Search among crystals of space group P6_3mc for a given band gap

Task: among 12 crystals of space group P6_3mc, find one with a band gap of 1.2 eV ± 0.2 eV. Candidates are calculated one by one with PBEsol in VASP. Candidates and their mean atomic masses, known in advance:

```
candidate  mean atomic mass (u)
ZnBeS2                     34.6
LiCSN                      16.3
LiBeSb                     45.9
Al2BN3                     17.8
TaSiC2                     58.3
Mg2Ni3O8                   27.1
NdCuSn                    108.8
AlPO4                      20.3
CaFeSO                     36.0
MnFe4W                     77.0
CuTeCN                     54.3
YInCO                      57.9
```

For crystals of space group P6_3mc, a higher mean atomic mass has mostly been found together with a smaller band gap in earlier results. The next candidate was selected on this basis.

The first candidate is LiCSN. Its band gap comes out as 4.2 eV.

To bring the value down, YInCO is calculated (mean atomic mass 57.9 u, higher): 1.1 eV.

This crystal is the one sought, and the search ends here.